Finding the pressure that gives SnBi2Te4 (I-4m2) a chosen density

The question is which pressure brings the density of SnBi2Te4 (I-4m2) to 7.51 g/cm³, within 0.03 g/cm³. Runs with PET-OMAD-S in UPET 0.3.1 are used to find it. Runs could be carried out at 0, 1, 2, 3 and 4 GPa and at no other setting.

The initial setting is 2 GPa. It gives 7.66 g/cm³. It is known that pressure raises the density. With the current value too high, this fixes the side on which the next setting lies. The run at 0 GPa gave 7.32 g/cm³. Drawing a straight line through the last two points places the target near 1.1 GPa. At 1 GPa, the nearest setting, the result is 7.50 g/cm³. The result meets the target of 7.51 g/cm³ within the tolerance. No further run is needed, and the search ends after three runs.